My goal was a density of 4.737 g/cm³ for Sc2AlInO6 (R3), within 0.010 g/cm³, by adjusting the biaxial strain in the (0001) plane. I did the calculations in MACE at the MACE-MPA-0 level. Runs are possible only at -2, -1, 0, +1 and +2 %.

My first run, at -1 %, gave 4.850 g/cm³. The value so far was too high. Since stretching a crystal usually lowers its density, I knew which side to go to, and the next run at +1 % gave 4.734 g/cm³. That falls within the tolerance, so I did not need further runs. It took two runs in all.